The aim is to find the pressure at which B2PN (P-6m2) has a mean nearest-neighbour distance of 1.675 Å, within 0.001 Å. The runs use r2SCAN+rVV10 in VASP. The possible settings are 0, 1.5, 3, 4.5 and 6 GPa. Values between them were not calculated.

The first run, at 4.5 GPa, gives 1.669 Å.

The last result was too low. In general, pressure usually brings the atoms closer together. This led to 3 GPa as the next setting, with a result of 1.672 Å.

A linear estimate from the last two runs puts the target near 1.5 GPa. The closest setting is 1.5 GPa, which gives 1.676 Å.

This is close enough to the target. The search took three runs in all.